Finding the biaxial strain in the (100) plane that gives MnSO4 (Cmcm) the density we want

This example shows how to search for the biaxial strain in the (100) plane that brings the density of MnSO4 (Cmcm) to 3.367 g/cm³, within 0.005 g/cm³. Each run is a PET-OMat-S+D3(BJ) calculation in UPET. You cannot pick any setting you like, though. A run can be carried out at -0.75, 0, +0.75 and +1.5 % only.

The first run, at 0 %, gives 3.434 g/cm³. At the moment the value is too high. It helps to recall that stretching a crystal usually lowers its density. Following this, we choose +1.5 %, and the result is 3.364 g/cm³. That falls within the tolerance, and the search is complete. For the record, interpolation between the runs puts exactly 3.367 g/cm³ at about +1.436 %.